## Finding the pressure at which Cs2AgBiBr6 (Fm-3m) reaches a target band gap

We look for the pressure that brings the band gap of Cs2AgBiBr6 (Fm-3m) to 2.08 eV (tolerance 0.01 eV), using HSE06@PBE in GPAW. All structures were relaxed with r2SCAN before these calculations. Runs are possible only at 0, 1, 2 and 4 GPa.

At 0 GPa, the first result is 2.16 eV.

The first run sits at an end of the available range, and its value is too high. This leaves settings on one side only. The next run uses 1 GPa and gives 2.08 eV. The value falls within the tolerance. No further run is needed.